Here the task is to find, among 11 crystals that contain cadmium, a crystal whose Young's modulus is 49 GPa, with a tolerance of 2 GPa. Each candidate is calculated separately with SevenNet-0, running SevenNet 0.13.0. From earlier calculations I already know the mean nearest-neighbour distance of each candidate:

```json
[
  {"candidate": "Zn3CdS4", "structure": "P-43m", "mean nearest-neighbour distance (Å)": 2.3961},
  {"candidate": "Zn3CdSe4", "structure": "P-43m", "mean nearest-neighbour distance (Å)": 2.5196},
  {"candidate": "Mg3Cd3Se2S4", "structure": "P3m1", "mean nearest-neighbour distance (Å)": 2.5322},
  {"candidate": "Na3LuCdSe4", "structure": "P-43m", "mean nearest-neighbour distance (Å)": 2.7659},
  {"candidate": "Al3GaCd2S8", "structure": "C2", "mean nearest-neighbour distance (Å)": 2.3177},
  {"candidate": "Cd4Ag5", "structure": "I4/mmm", "mean nearest-neighbour distance (Å)": 2.9316},
  {"candidate": "MgCd2CoO4", "structure": "P3m1", "mean nearest-neighbour distance (Å)": 2.0606},
  {"candidate": "Mg2Zn2CdO5", "structure": "Cm", "mean nearest-neighbour distance (Å)": 2.0168},
  {"candidate": "Zn2Cd2TeSe3", "structure": "P3m1", "mean nearest-neighbour distance (Å)": 2.5805},
  {"candidate": "MgZn6CdS8", "structure": "P-42m", "mean nearest-neighbour distance (Å)": 2.3870},
  {"candidate": "MgZn2CdO4", "structure": "P1", "mean nearest-neighbour distance (Å)": 2.0105}
]
```

I rely on a pattern seen earlier for crystals that contain cadmium: those with a larger mean nearest-neighbour distance mostly show a lower Young's modulus.

To begin, I calculate Mg2Zn2CdO5 and obtain a Young's modulus of 100 GPa.

Since the value lies above the target, I choose a crystal with a larger mean nearest-neighbour distance. This is Na3LuCdSe4 (2.7659 Å), which gives 28 GPa.

A linear estimate from the last two runs gives a mean nearest-neighbour distance of about 2.5474 Å. The closest candidate still available is Mg3Cd3Se2S4, at 2.5322 Å, and it comes out at 33 GPa.

Since the value lies below the target, I choose a crystal with a smaller mean nearest-neighbour distance. This is Al3GaCd2S8 (2.3177 Å), which gives 50 GPa.

This is close enough to the target of 49 GPa, so I stop here with this crystal after four runs.